**Which of the mercury-doped crystals that contain oxygen had the wanted substitution energy**

Which of 8 mercury-doped crystals that contain oxygen had a substitution energy of 3.0 eV, within 0.3 eV? The substitution energy was calculated for one candidate at a time with SevenNet-0 in SevenNet.

Earlier calculations had already given the change in volume per atom of each candidate, as listed below.

| candidate | crystal structure | defect | change in volume (%) |
|---|---|---|---|
| AlBO3 | R-3c | Hg-doped, cell of 40 atoms | 6.51 |
| AlInCdO4 | R3m | Hg-doped, +1.5% biaxial strain in the (0001) plane, cell of 28 atoms | 0.65 |
| InCu3O2 | R-3m | Hg-doped, cell of 24 atoms | 0.68 |
| AlAgO2 | R-3m | Hg-doped, cell of 28 atoms | 5.54 |
| Li2TaNbO6 | R3 | Hg-doped, cell of 40 atoms | 3.57 |
| YAgO2 | P6_3/mmc | Hg-doped, +1.2% biaxial strain in the (0001) plane, cell of 32 atoms | 0.30 |
| AlGaCu2O4 | P-3m1 | Hg-doped, cell of 32 atoms | 2.18 |
| LaAlO3 | I4/mcm | Hg-doped, cell of 40 atoms | 5.62 |

For mercury-doped crystals that contain oxygen, earlier results suggested that a larger change in volume per atom usually meant a higher substitution energy, so the search followed that lead.

First came Hg-doped AlBO3, and its substitution energy turned out to be 7.9 eV.

With the result too high, the next pick was Hg-doped Li2TaNbO6, whose change in volume per atom was smaller at 3.57 %. It gave 4.5 eV.

A linear estimate from the last two results pointed to a change in volume per atom of roughly 2.27 %. The closest candidate left was Hg-doped AlGaCu2O4 (2.18 %), which gave 1.2 eV.

Here the trail went cold. The wanted crystal, going by the results and the rule that had shaped the search, needed a change in volume per atom between 2.18 % and 3.57 %. Every candidate still waiting to be tried fell outside those bounds. Of all the crystals computed, Hg-doped Li2TaNbO6's value of 4.5 eV had been the closest.